The question is which number of layers gives Ga2TeSe (P3m1) a band gap of 0.61 eV, within 0.05 eV. It was answered by calculations with r2SCAN+D3(BJ) in GPAW. The crystal structures were relaxed beforehand with PBE+D3(BJ), a different method from the one used for the values here. Calculations are available only at the following settings: 1, 2, 3 and 4 layers.

The search begins at 3 layers, which gives 0.92 eV. The result lies above the target. To learn which way to move, a second run was made at 1 layer, and it gives 1.69 eV. Since the value moved away from the target, the next run was made at 4 layers, on the other side. The result is 0.63 eV. That meets the target within the tolerance, which ends the search after three runs.

Each run discussed above appears in the table below, in the order it was performed.

```
layers  band gap (eV)
3                0.92
1                1.69
4                0.63
```